# Which biaxial strain in the (0001) plane gives W2Mo3N5 (P-6m2) the mean nearest-neighbour distance we want

What biaxial strain in the (0001) plane puts the mean nearest-neighbour distance of W2Mo3N5 (P-6m2) at 2.149 Å? Within 0.001 Å is good enough. We try settings one by one with PET-MAD-S 1.6 in UPET 0.3.1. Runs are possible at -1.6, -0.8, 0, +0.8 and +1.6 %. That's the full list.

At 0 %, the result is 2.157 Å. That's our starting point. Right now we are too high. Here is the physics: stretching a crystal usually moves its atoms apart. That points to -0.8 %. The result is 2.153 Å. A linear estimate from the last two runs says about -1.60 %. Closest available is -1.6 %. It gives 2.148 Å. That is within the tolerance. We stop here.